At which biaxial strain in the (001) plane does the phonon-limited resistivity at 300 K of Ir (fcc) come to 5.66 μΩ cm, within 0.09 μΩ cm? We answer this with calculations using PBEsol in the unnamed plane-wave code. The settings available for the runs were -3, -1.5, 0, +1.5 and +3 %, and no others.

The search begins at 0 %, with a result of 4.32 μΩ cm. The value is below the target. With only one run we cannot tell which direction helps, so we try -1.5 % as well, which gives 4.01 μΩ cm. Since the result moved away from the target, we try the other side at +1.5 %. The result is 4.87 μΩ cm. Going by a straight line through the last two runs, the target lies at about +4.3 %. So the next run is at +3 %, the nearest possible setting, which gives 5.72 μΩ cm. With this result inside the tolerance, we can stop the search.